## A crystal with a set minimum direct gap, sought among crystals of space group F-43m

We look among 13 crystals of space group F-43m for one with a minimum direct gap of 2.568 eV, within 0.100 eV. The candidates are calculated one after the other with PBEsol, using GPAW.

Earlier calculations give the formation energy for every candidate, as set out in the following table.

<table>
<tr><th>candidate</th><th>formation energy (eV/atom)</th></tr>
<tr><td>HfSiO4</td><td>-2.98</td></tr>
<tr><td>SiGe5N8</td><td>-0.24</td></tr>
<tr><td>Mg4ZrSnO8</td><td>-2.67</td></tr>
<tr><td>BaSrZrGeO6</td><td>-2.87</td></tr>
<tr><td>BaSrHfPbO6</td><td>-2.56</td></tr>
<tr><td>BaMgCdTeO6</td><td>-1.82</td></tr>
<tr><td>BaMgHfTiO6</td><td>-2.92</td></tr>
<tr><td>Zr5SiN8</td><td>-1.46</td></tr>
<tr><td>Si7SnC8</td><td>-0.06</td></tr>
<tr><td>MgAl4CdO8</td><td>-2.74</td></tr>
<tr><td>Si7PbC8</td><td>0.06</td></tr>
<tr><td>Si7GeC8</td><td>-0.16</td></tr>
<tr><td>BaSrZrTiO6</td><td>-3.28</td></tr>
</table>

Since earlier results for crystals of space group F-43m show the minimum direct gap mostly to be smaller when the formation energy is higher, the candidates are chosen with this in mind.

For the first candidate, Zr5SiN8, the minimum direct gap comes out at 0.855 eV. That is too low, so the next candidate is a crystal with a lower formation energy: HfSiO4, whose formation energy is -2.98 eV/atom. It gives 4.896 eV. Assuming a straight line through the last two results gives an estimated formation energy of -2.10 eV/atom. Of the candidates still open, BaMgCdTeO6, with -1.82 eV/atom, is closest. It gives 0.185 eV. The last two results, taken on a straight line, point to a formation energy of about -2.41 eV/atom. We therefore take BaSrHfPbO6, whose formation energy of -2.56 eV/atom is nearest, and obtain 2.555 eV. This crystal is therefore the one we were looking for, and no further candidates need checking.